## Matching a wanted volume per atom within crystals that contain nickel

Which of 11 crystals that contain nickel has a volume per atom of 16.70 Å³, within 0.30 Å³? The volume per atom is calculated for one candidate at a time with PBE+U in VASP. The mean atomic mass of each candidate is already known and listed below.

| candidate | structure | mean atomic mass (u) |
|---|---|---|
| Ni3PtBi2O8 | P-1 | 65.51 |
| NaCdNiF6 | P-31c | 34.23 |
| EuNi2GeSb | P4/nmm | 92.75 |
| NiAg3B2O6 | P2_1/c | 41.66 |
| Ni4B3BiO10 | Cm | 35.34 |
| NiHg3O4 | P6_3mc | 90.56 |
| Eu2In8Ni | P4/mmm | 116.47 |
| Na3NiPdO4 | Cmcm | 33.12 |
| Ca2NiSi2O7 | P-42_1m | 25.58 |
| MgCr3Ni4O12 | Im-3 | 30.35 |
| GdNiCu8Ge2 | I4_1/amd | 72.46 |

For crystals that contain nickel, previous calculations show a trend: the mean atomic mass and the volume per atom mostly rise together. A higher mean atomic mass therefore suggests a larger volume per atom.

The calculation for Eu2In8Ni, the first candidate, gives 25.23 Å³.

The result is above the target. We turn to Ni3PtBi2O8, whose mean atomic mass is lower at 65.51 u, and obtain 12.95 Å³.

The last two results, joined by a straight line, reach the target at a mean atomic mass of about 81.07 u. Next comes GdNiCu8Ge2, the closest left at 72.46 u, which gives 14.00 Å³.

A straight line through the last two results puts the target at a mean atomic mass of about 90.33 u. Of the remaining candidates, NiHg3O4 comes nearest, with 90.56 u, and it gives 16.53 Å³.

With a value this close to the target of 16.70 Å³, this crystal is the answer, found after four runs.